Tuning the strain normal to the plane of Sn2TeSeS2 (P3m1) through the biaxial strain in the (0001) plane

The aim of this part of the work was to locate the biaxial strain in the (0001) plane for which the strain normal to the plane of Sn2TeSeS2 (P3m1) equals −2.3 % within a tolerance of 0.2 %. The calculations were carried out with PBE+D3(BJ) in VASP 6.6.1. Since runs are possible only at -2, -1, +1 and +2 %, the answer is restricted to these values.

An initial calculation at −2 % yields 1.9 %. It is known that a crystal that is stretched in a plane usually gets thinner across it. As the current result was too high, this pointed to +1 % as the next setting, and the run there gave −1.0 %. The straight line defined by the last two results crosses the target at approximately +2.3 %, so the next run was made at +2 %, the nearest available setting. It yields −2.2 %. The result is thus within the tolerance, and the search concluded after three runs in total.

For completeness, every run discussed in this section is collected in the following table, arranged in the order in which it was carried out.

```
strain (%)  normal strain (%)
−2                        1.9
1                        −1.0
2                        −2.2
```